### A search among crystals of two elements for a given lattice thermal conductivity at 300 K

The search covers 9 crystals of two elements, with a lattice thermal conductivity at 300 K of 34.5 W/(m K), within 5.0 W/(m K), as the aim. One candidate at a time is calculated with PBEsol in VASP 6.6.1.

For all candidates, the mean atomic mass is known in advance:

```
candidate,structure,mean atomic mass (u)
CaTe,rock salt,83.84
Si2Sn,I4_1/amd,58.29
AlSb,P4_2/mnm,74.37
SiC3,P-4m2,16.03
GeSe2,I-42d,76.86
MoN2,P6_3/mmc,41.32
FeAs2,Pnnm,68.56
CoAs2,P2_1/c,69.59
BaS,rock salt,84.70
```

For crystals of two elements, earlier results show that a higher mean atomic mass mostly goes with a lower lattice thermal conductivity at 300 K, and this guides the choice. The calculation for SiC3, taken first, yields 227.8 W/(m K). Since the result is too high, GeSe2 is taken next, with its higher mean atomic mass of 76.86 u. It gives 1.9 W/(m K). The last two results, joined by a straight line, point to a mean atomic mass of about 68.08 u. Of the remaining crystals, FeAs2, with 68.56 u, is closest and gives 38.0 W/(m K). The crystal sought is thus found, its value meeting the target of 34.5 W/(m K) within the tolerance.